Target: a mean nearest-neighbour distance of 2.319 Å for Cu3SbS4 (I-42m), within 0.001 Å. Setting varied: biaxial strain in the (001) plane. Method: r2SCAN in VASP. Values are available at -1, 0, +1 and +2 %. Other settings have no entries.

At +1 %, the first run gives 2.313 Å. The current value is too low. The next setting is +2 %, because stretching a crystal usually moves its atoms apart. The result is 2.319 Å. This is close enough to 2.319 Å. The search is complete.